This section looks for one among 14 crystals of space group P3m1 that contain sulfur with an effective hole mass of 0.30 mₑ, within 0.02 mₑ. Candidates are calculated one at a time with PBEsol in the unnamed code. The following table collects known values. It lists the minimum direct gap of each candidate, as found in earlier calculations.

| candidate | minimum direct gap (eV) |
|---|---|
| MgHgS2 | 0.74 |
| ZnCd5Se3S3 | 0.56 |
| Ge3TeSeS | 0.37 |
| MgCdS2 | 1.90 |
| MgZn3TeS3 | 0.32 |
| Zn5HgS6 | 0.96 |
| ScAgS2 | 1.89 |
| Zn3PbS4 | 1.24 |
| NaLiS2 | 1.11 |
| Zn8Se3S5 | 1.42 |
| Mg6TeSeS4 | 1.16 |
| Zn2Pb2SeS3 | 1.19 |
| BeCd5Se3S3 | 0.59 |
| MgZnS2 | 2.39 |

Among crystals of space group P3m1 that contain sulfur, the minimum direct gap and the effective hole mass mostly rise together. So a larger minimum direct gap points to a larger effective hole mass. This guides the next choice.

The first calculation is for ScAgS2. Its effective hole mass is 0.44 mₑ. The value is too high. So the search moves to a smaller minimum direct gap. The next candidate is Zn8Se3S5 (1.42 eV), which gives 0.39 mₑ. By a linear estimate, the target needs a minimum direct gap of about 0.57 eV. Among the remaining crystals, ZnCd5Se3S3 is closest (0.56 eV). It gives 0.26 mₑ. A straight line through the last two results puts the target at a minimum direct gap of about 0.82 eV. Of the candidates left, MgHgS2 comes nearest, at 0.74 eV. It gives 0.30 mₑ. This crystal is the one sought. The search took four runs.